This section identifies which of 16 crystals that contain selenium reaches a formation energy of -0.21 eV/atom to within 0.05 eV/atom. Each candidate is calculated in turn with LDA in SIESTA 5.4.2. For each candidate, the mean atomic mass is available in advance, as listed below.

| candidate | structure | mean atomic mass (u) |
|---|---|---|
| Ca3MgSe4 | Imm2 | 57.6 |
| ZnHg2TeSe2 | Immm | 125.4 |
| ZrHfTe2SeS | Pm | 106.0 |
| RbCd2AsSe | I-4m2 | 92.8 |
| CaMg3Se4 | Pm-3m | 53.6 |
| Al2Ga5InSe8 | P3m1 | 71.8 |
| Ge2Bi4Te5Se3 | R3m | 132.6 |
| HfPtSe4 | P2/m | 114.9 |
| HgPbSeS | P3m1 | 129.7 |
| Mo2Sn2Se3S5 | Cm | 68.9 |
| WMoSe2S2 | P3m1 | 83.6 |
| Zn6Te5Se | P31m | 92.4 |
| ScGe2SbSe5 | P3m1 | 78.5 |
| MgCd2Se3 | P3m1 | 81.0 |
| Zn5TeSe2S2 | Imm2 | 67.7 |
| Zr2HfSe6 | P-31m | 92.8 |

For crystals that contain selenium, earlier results indicate that the formation energy is mostly higher where the mean atomic mass is higher. This trend guides the search. For MgCd2Se3, the first candidate, the formation energy comes out as -0.73 eV/atom. This is below the target, so a crystal with a higher mean atomic mass is next: ZrHfTe2SeS, with 106.0 u. It gives -1.25 eV/atom. The result for ZrHfTe2SeS does not follow the expected trend and moves away from the target. The mean atomic mass is therefore not the sole influence, and further candidates are calculated. Being below the target, the result calls for a higher mean atomic mass. The next candidate, Ge2Bi4Te5Se3 at 132.6 u, gives -0.24 eV/atom. This matches the target of -0.21 eV/atom, so the search ends with this crystal.